## Finding a crystal with the wanted band gap among films with (001) faces that contain oxygen

This search covers 12 films with (001) faces that contain oxygen. The goal is a band gap of 2.410 eV within 0.100 eV, and we calculate candidates one at a time using PBEsol in Quantum ESPRESSO 7.5. Below is the mean nearest-neighbour distance of each candidate, as found in earlier calculations.

<table>
<tr><th>candidate</th><th>crystal structure</th><th>film</th><th>mean nearest-neighbour distance (Å)</th></tr>
<tr><td>AgReO4(001)</td><td>I4_1/a</td><td>8.5 Å</td><td>1.86</td></tr>
<tr><td>CaMoO4(001)</td><td>–</td><td>8 Å, O at the surface</td><td>1.87</td></tr>
<tr><td>CdSe2O5(001)</td><td>C2/c</td><td>7.8 Å</td><td>1.77</td></tr>
<tr><td>CdO(001)</td><td>rock salt</td><td>11.8 Å</td><td>2.34</td></tr>
<tr><td>ZrHfO4(001)</td><td>P2_1/c</td><td>10.7 Å</td><td>2.01</td></tr>
<tr><td>ZrO2(001)</td><td>I4_1/amd</td><td>10.7 Å</td><td>2.07</td></tr>
<tr><td>TiO2(001)</td><td>P2_1/c</td><td>12.3 Å</td><td>1.84</td></tr>
<tr><td>MoPbO4(001)</td><td>I4_1/a</td><td>9.0 Å</td><td>1.90</td></tr>
<tr><td>IrO2(001)</td><td>I4_1/amd</td><td>4.8 Å</td><td>1.96</td></tr>
<tr><td>SnO2(001)</td><td>rutile</td><td>9.6 Å</td><td>2.01</td></tr>
<tr><td>BeO(001)</td><td>P4_2/mnm</td><td>13.4 Å</td><td>1.59</td></tr>
<tr><td>Ba2RuO4(001)</td><td>I4/mmm</td><td>20.0 Å</td><td>2.20</td></tr>
</table>

Earlier results for films with (001) faces that contain oxygen show that those with a larger mean nearest-neighbour distance mostly have a smaller band gap, which helps choose where to look next.

First up is IrO2(001), with a band gap of 0.000 eV.

Below the target. BeO(001) has a smaller mean nearest-neighbour distance, 1.59 Å, and gives 5.525 eV.

A linear estimate based on the last two results gives a mean nearest-neighbour distance of roughly 1.80 Å. Among those left, CdSe2O5(001) is closest at 1.77 Å. Its result is 3.117 eV.

Following a straight line through the two latest results, we aim for a mean nearest-neighbour distance of about 1.82 Å. That points to TiO2(001) (1.84 Å), which gives 2.641 eV.

From a straight line through the last two results, the target lies at a mean nearest-neighbour distance of about 1.87 Å. The best match left is CaMoO4(001), with 1.87 Å, and it gives 3.349 eV.

This time the rule of thumb did not hold: CaMoO4(001) took us further from the target. So the mean nearest-neighbour distance is not all that matters here. The search goes on. Being too high, this points towards a larger mean nearest-neighbour distance. The candidate MoPbO4(001), with a mean nearest-neighbour distance of 1.90 Å, gives 2.438 eV.

That fits the target of 2.410 eV, so this crystal is the answer.